Among 10 crystals of space group P-43m, we look for one with a band gap of 2.33 eV, within 0.05 eV. The band gap is calculated with revTPSS in VASP 6.6.1 for one candidate after another.

Earlier calculations have already provided the formation energy for all candidates. They are collected in the following table.

| candidate | formation energy (eV/atom) |
|---|---|
| Ge5Sn3 | 0.032 |
| Mg4Te3Se | −0.996 |
| Si3Ge4Sn | 0.067 |
| MgHg3Te4 | −0.290 |
| Cu3AsS4 | 0.104 |
| Hg4Te3Se | −0.106 |
| SiSn7 | 0.063 |
| Zn4Te3Se | −0.412 |
| GaIn3Sb4 | −0.037 |
| Cd4Te3Se | −0.397 |

For crystals of space group P-43m, earlier results suggest that formation energy and band gap mostly move in opposite directions. A candidate with a higher formation energy is therefore likely to have a smaller band gap, and we choose accordingly.

First we calculate Hg4Te3Se and find 0.00 eV. We fall short of the target, so the next candidate is Mg4Te3Se, with a lower formation energy of −0.996 eV/atom. Its result is 2.35 eV. This value is within the tolerance, so this crystal is the one we wanted.